The mean nearest-neighbour distance of MgZnTe2 (P3m1) is to reach 2.7197 Å, within 0.0006 Å, by choice of the biaxial strain in the (0001) plane. Runs use CHGNet 0.3.0 in the chgnet package. Runs are possible only at the following settings: -2.4, -1.2, 0, +1.2 and +2.4 %.

At 0 % the result is 2.7220 Å.

The current value is too high. It is known that stretching a crystal usually moves its atoms apart. The next setting is therefore −1.2 %, giving 2.7195 Å. This meets the target within the tolerance. The search ends after two runs.